MnCoNi2 (Pmmm): setting the maximum atomic spin moment by changing the strain along [001] under uniaxial stress

This search looks for the strain along [001] under uniaxial stress at which the maximum atomic spin moment of MnCoNi2 (Pmmm) comes to 2.848 μB, within 0.007 μB. Each run uses WC in FLEUR MaX-R8.1. The crystal structures were relaxed beforehand with another method, PBE. Only the values -4.5, -3, -1.5 and 0 % can be sampled in the calculations.

The first run, at 0 %, gives 2.933 μB.

Run one used the outermost setting, and the value came out too high. The remaining settings are all on one side. The search moved to -3 %. This run gave 2.850 μB.

This result lies close enough to the target of 2.848 μB. The search stops after two runs.